Among 13 films that contain tin, one with a surface energy of 0.34 J/m², within 0.05 J/m², was sought. Candidates were calculated one after another with PET-OMAD-S in UPET. Values of mean nearest-neighbour distance for all candidates were available from earlier calculations and are tabulated below.

\begin{tabular}{lrrr}
\hline
candidate & crystal structure & film & mean nearest-neighbour distance (Å) \\
\hline
Sn2Pb3Te4Se(100) & I4mm & 6.7 Å & 2.89 \\
TiRu2Sn(110) & Heusler & 4.4 Å & 2.50 \\
LuAuSn(110) & half-Heusler & 9.4 Å & 2.79 \\
Sn3N4(0001) & P6\_3/m & 8.6 Å & 2.01 \\
CuSn(10-10) & NiAs type & 3.5 Å & 2.54 \\
Tl2SnPbTe4(100) & C2/m & 22.2 Å & 3.08 \\
Si4Ge2SnC3(11-20) & P3m1 & 5.2 Å & 1.97 \\
SnO2(100) & P4\_2/mnm & 4.8 Å & 2.01 \\
SnPb5Se6(010) & C2/m & 6.4 Å & 2.91 \\
Na2AgSn(10-10) & P6\_3/mmc & 12.6 Å & 2.93 \\
Sn2TeSe(11-20) & R-3m & 8.6 Å & 2.83 \\
InNi2Sn(110) & Heusler & 4.5 Å & 2.62 \\
Li5Sn2(0001) & R-3m & 19.8 Å & 2.77 \\
\hline
\end{tabular}

Earlier data on films that contain tin linked a larger mean nearest-neighbour distance with a lower surface energy in most cases. This relation, limited to films that contain tin, directed the search.

The search began with LuAuSn(110), which gave 1.23 J/m². Too high. A larger mean nearest-neighbour distance was sought, and Tl2SnPbTe4(100), at 3.08 Å, gave 0.33 J/m². After two runs, Tl2SnPbTe4(100) gave 0.33 J/m², meeting the target of 0.34 J/m².